## Which of the films with (010) faces that contain sulfur reaches the wanted electron affinity

Which of 13 films with (010) faces that contain sulfur has an electron affinity of 2.448 eV, within 0.090 eV? The candidates were calculated one at a time with HSE06@PBE in GPAW to answer this. The geometries were taken from an earlier relaxation with LDA. The following table gathers the band gap of the candidates, taken from earlier calculations.

```
candidate	crystal structure	film	band gap (eV)
K2PtS2(010)	Immm	6.9 Å	2.447
ZnCd2SeS2(010)	Cm	8.0 Å	2.788
Pb2SeS(010)	C2/m	8.4 Å	1.680
Zn3SeS2(010)	Cc	17.2 Å	3.379
GeSnS2(010)	Cm	7.7 Å	1.226
Na2SO4(010)	Fddd	11.9 Å	6.365
PdPtSe2S2(010)	P2_1/c	5.6 Å	0.597
Ge5Te4S(010)	Cm	6.1 Å	0.746
La2S3(010)	Pnma	6.1 Å	2.987
MgZn2S3(010)	Cm	11.5 Å	3.901
ZnHg2Te2S(010)	–	13 Å, S at the surface	0.918
ZrPbS3(010)	Pnma	5.6 Å	2.560
HfSnS3(010)	Pnma	5.5 Å	2.458
```

Among films with (010) faces that contain sulfur, a larger band gap has mostly gone along with a smaller electron affinity in earlier results, which served as a guide in this search.

1. The search begins with Pb2SeS(010), which gives an electron affinity of 3.301 eV.
2. Since the result lies above the target, the next candidate has a larger band gap. It is La2S3(010), at 2.987 eV, and it gives 2.502 eV.

This is the crystal the search was looking for, so no further candidates were examined.